## Work function across films with (100) faces that contain silicon

The question is which of 10 films with (100) faces that contain silicon has a work function of 4.618 eV, within 0.030 eV. I calculated the work function for one candidate at a time, with LDA in CP2K 2026.2. The mean nearest-neighbour distance of every candidate is already known from earlier calculations. I have listed them below.

```
candidate       crystal structure                    film  mean nearest-neighbour distance (Å)
Ti2SiGe3(100)                  C2                   4.3 Å                                 2.52
Ni3Si2Ge(100)                   –  8 Å, Ge at the surface                                 2.27
ZrTiSi3Ge(100)                 C2                   8.7 Å                                 2.50
ZrCuSiAs(100)              P4/nmm                   3.6 Å                                 2.43
ZrNiSi2(100)               Pmn2_1                   7.7 Å                                 2.38
TiNiSi2(100)                 Pmmn                   3.8 Å                                 2.31
NiSi(100)                       –  8 Å, Si at the surface                                 2.24
TiSi2(100)                   Cmcm                   5.3 Å                                 2.47
ZrTiSi2(100)               Pmn2_1                   7.4 Å                                 2.47
CoNiSi4(100)                 Pmmn                   5.7 Å                                 2.27
```

Earlier results tell us something about films with (100) faces that contain silicon. When the mean nearest-neighbour distance is larger, the work function is mostly smaller. I relied on that. ZrTiSi3Ge(100) came first. Its work function is 4.346 eV. This falls short. ZrCuSiAs(100) has a smaller mean nearest-neighbour distance, 2.43 Å, so I tried it next. It gives 4.954 eV. The result is above the target. I moved to a crystal with a larger mean nearest-neighbour distance, TiSi2(100) with 2.47 Å. It comes out at 4.610 eV. TiSi2(100) meets the target with 4.610 eV. That took three runs.